# TaVN2 (P4/mmm): finding the pressure that gives the wanted volume per atom

I wanted the pressure at which TaVN2 (P4/mmm) has a volume per atom of 9.814 Å³, to within 0.010 Å³. To find it, I ran PBE in SIESTA. The only settings available for runs are 0, 2.5, 5 and 10 GPa.

I began with 0 GPa and got 9.962 Å³. The result so far is too high. Since pressure lowers the volume per atom, I moved to 5 GPa, which gives 9.811 Å³.

The target of 9.814 Å³ is met within the tolerance, and the search stops. For exactly 9.814 Å³, interpolation between the runs gives about 4.90 GPa.